# Tuning the density of TaNbC2 (R-3m) by biaxial strain in the (0001) plane

Target: a density of 10.86 g/cm³ for TaNbC2 (R-3m), to within 0.02 g/cm³. Variable: biaxial strain in the (0001) plane. Calculations: PET-OMAD-S, UPET 0.3.1. Calculations are available only at 0, +1.2, +2.4 and +3.6 %.

Run 1: 0 %, result 11.25 g/cm³.

The result is too high. The next setting, +2.4 %, was taken on the side indicated by the fact that stretching a crystal usually lowers its density. It gave 11.00 g/cm³.

By a linear estimate from the two latest runs, the target lies at about +3.7 %. The run is made at +3.6 %, the nearest possible setting, and gives 10.86 g/cm³.

This satisfies the tolerance for the target value 10.86 g/cm³, and the search ends after three runs.